# Worked example: which thickness of a film with (110) faces yields the wanted band gap for Ca3BN3 (P4/mmm)

Exercise: find the thickness of a film with (110) faces for which the band gap of Ca3BN3 (P4/mmm) equals 0.78 eV to within 0.01 eV. We use PBE, as implemented in Quantum ESPRESSO. The allowed settings are 5.1, 7.6, 10.1 and 12.6 Å, and no others.

Start with a run at 12.6 Å. This gives 0.73 eV. A first result below the target at the outermost setting leaves only one direction open. The search therefore turns to 7.6 Å and finds 0.86 eV. The target is enclosed by the runs at 7.6 Å and 12.6 Å. A run at 10.1 Å, inside this range, gives 0.78 eV. The value matches the target within the tolerance. The search is complete after three runs.

The table that follows repeats each run described above. The runs are given in the order in which they were made.

| thickness (Å) | band gap (eV) |
|---|---|
| 12.6 | 0.73 |
| 7.6 | 0.86 |
| 10.1 | 0.78 |